## Data for crystals that contain titanium: locating a given volume per atom

The aim is to find which of 13 crystals that contain titanium has a volume per atom of 12.8 Å³, to within 0.5 Å³. The volume per atom is calculated with PBEsol in VASP, one candidate at a time. Each candidate is listed below together with its mean atomic mass, which is already known.

| candidate | structure | mean atomic mass (u) |
|---|---|---|
| Ti3Co | P4/mmm | 50.6 |
| Sc6TiTe2 | P-62m | 63.6 |
| Hf2TiMoO8 | P-4m2 | 52.4 |
| ZrHf2TiO8 | R3m | 52.0 |
| TiVMnCu | P4mm | 54.3 |
| ZrHf2TiSi4 | Pmmm | 76.1 |
| ZrTiGe2 | Pmmn | 71.1 |
| TiSn3Se4S4 | C2/m | 70.7 |
| Ti5Se2S2 | C2/m | 51.3 |
| CaTi2Sn2 | P4/nmm | 74.6 |
| Ti4Pt4SnPb3 | P-43m | 142.7 |
| Ti3TaC2 | P6_3/mmc | 58.1 |
| Ti3Ni3Si2B | P-62m | 43.0 |

For crystals that contain titanium, previous results indicate that the mean atomic mass and the volume per atom tend to rise together, a higher mean atomic mass mostly accompanying a larger volume per atom. The next candidate is chosen with this in mind.

1. The first candidate is Hf2TiMoO8, with a volume per atom of 10.2 Å³.
2. Too low, so the search moves to a higher mean atomic mass. Sc6TiTe2, at 63.6 u, yields 22.4 Å³.
3. The last two results, taken on a straight line, point to a mean atomic mass of about 54.8 u. Of those still untried, TiVMnCu (54.3 u) lies closest, and it gives 12.6 Å³.

Being within the tolerance, this crystal satisfies the search, and no further candidates are examined.